## Crystal selection by electron affinity among films that contain gallium

Among 9 films that contain gallium, a crystal with an electron affinity of 3.9 eV (tolerance 0.1 eV) is sought. Each candidate is calculated separately with PBE in Quantum ESPRESSO.

For each candidate, the band gap from earlier calculations is as follows.

| candidate | crystal structure | film | band gap (eV) |
|---|---|---|---|
| GaIn4Sb3As2(11-20) | R3m | 4.5 Å | 1.21 |
| GaSb(110) | zinc blende | 13.2 Å | 0.40 |
| LiGaO2(110) | P4/mmm | 8.5 Å | 0.75 |
| AlGa3InP5(100) | – | 9 Å, In at the surface | 1.26 |
| Ga2In3As2P3(100) | Imm2 | 6.2 Å | 0.38 |
| Ga5SbAs2P2(11-20) | R3m | 8.1 Å | 1.01 |
| Ga2InN3(100) | Cmc2_1 | 5.0 Å | 1.10 |
| Ga4As3P(11-20) | R3m | 8.0 Å | 1.13 |
| Ga3AsPN(11-20) | P3m1 | 5.6 Å | 0.82 |

Among films that contain gallium, a larger band gap has mostly gone with a smaller electron affinity in earlier results. The next candidate is chosen on this basis.

Candidate 1: Ga3AsPN(11-20). Calculated electron affinity: 4.4 eV. Above target. Selecting a larger band gap: Ga4As3P(11-20), band gap 1.13 eV, result 3.9 eV. The search is complete: the crystal sought has been identified after two runs.